Screening crystals that contain zinc for a specified minimum direct gap

To find which of 14 crystals that contain zinc reaches a minimum direct gap of 0.589 eV within 0.030 eV, the minimum direct gap is calculated for one candidate after another with WC in FLEUR MaX-R8.1. The crystal structures had been relaxed beforehand with PBEsol.

Each candidate's mean atomic mass is available in advance, as listed here.

```
candidate	structure	mean atomic mass (u)
Cs4ZnCl6	Im-3m	73.6
Li2ZnCdP2	R3m	42.3
ZnCdSe2	P-4m2	83.9
MgZn5O6	Cm	37.3
ZnAl2SnN4	Pm	36.8
ZnCdSe2	P3m1	83.9
ZnHgS2	R3m	82.5
ZnCdTe2	P-4m2	108.2
ZnCd3Se4	Pm	89.8
ZnCdTeSe	Pmm2	96.1
Ca2ZnN2	I4/mmm	34.7
ZnO	zinc blende	40.7
MgZn3O4	Pmm2	35.6
Zn2GeO3	P6_3mc	41.9
```

In earlier results for crystals that contain zinc, the minimum direct gap is mostly smaller when the mean atomic mass is higher. This is used to choose the next candidate.

Run 1 is ZnCd3Se4. Its minimum direct gap is 0.555 eV. To bring the value up, ZnCdSe2 (P3m1) is taken next, with a lower mean atomic mass of 83.9 u. It gives 0.610 eV. It matches the target of 0.589 eV. Search complete after two runs.